**Finding the pressure that gives Mg2Cd4Se3S3 (P3m1) the right change in volume per atom**

This search looks for the pressure that brings the change in volume per atom of Mg2Cd4Se3S3 (P3m1) to −8.41 %, to within 0.40 %, using r2SCAN in VASP. Runs are available at 2, 4, 6 and 8 GPa and at no other settings.

The first run, at 8 GPa, gives −10.65 %. Since the opening run was already at an extreme setting and fell short, the search could only move in one direction from there. It turned next to 4 GPa, which yields −6.08 %. On a linear estimate, the target lies at about 6.0 GPa. The nearest setting that can be used is 6 GPa, and it gives −8.50 %. This result is close enough to the target of −8.41 %, and the search stops.